Which of 10 crystals of two elements has a degree of spin polarisation near the Fermi level of 72.4 %, within 2.0 %? The degree of spin polarisation near the Fermi level is calculated for one candidate at a time with BEEF-vdW in VASP 6.6.1.

The table below lists the volume per atom of each candidate, taken from previous calculations.

```
candidate,structure,volume per atom (Å³)
VO2,P4_2/mnm,10.08
FeCo,CsCl type,11.60
VCo2,Immm,11.47
VO2,rutile,10.08
CoNi2,CdI2 type,11.03
TiCu3,Cu3Au type,13.83
CoPt3,Cu3Au type,14.92
Ti3Cu4,I4/mmm,14.24
Ti3Co4,I4/mmm,13.25
Ni2Pt,CdI2 type,13.03
```

Among crystals of two elements, a larger volume per atom has in earlier results mostly gone together with a lower degree of spin polarisation near the Fermi level. The search makes use of this tendency.

The first result, for VCo2, is 38.0 %. Being too low, the last result points to a smaller volume per atom. VO2 (P4_2/mnm), with 10.08 Å³, is calculated next and gives 99.5 %. The straight line through the two most recent results reaches the target near a volume per atom of 10.69 Å³. CoNi2, with 11.03 Å³, is the closest candidate left. Its result is 75.7 %. Result: no crystal found. Judging by the results so far and the rule that guided the search, the volume per atom of the sought crystal is expected to lie between 11.03 Å³ and 11.47 Å³. No untried candidate lies in this interval. The closest result was 75.7 %, for CoNi2.